We look for the number of layers at which the ionisation energy of MoSe2 (P6_3/mmc) equals 5.40 eV, allowing a tolerance of 0.02 eV. The answer comes from calculations with LDA in CP2K 2026.2. Keep in mind that runs exist only for 1, 2, 3 and 4 layers, so the answer must be one of these settings.

A first calculation at 2 layers yields 5.14 eV. That lies too low. To learn which way the value moves, a second run is made at 3 layers. It gives 5.05 eV. That moved away from the target. We therefore turn to the other side and try 1 layer, obtaining 5.40 eV. Since this lies within the tolerance, the search is finished.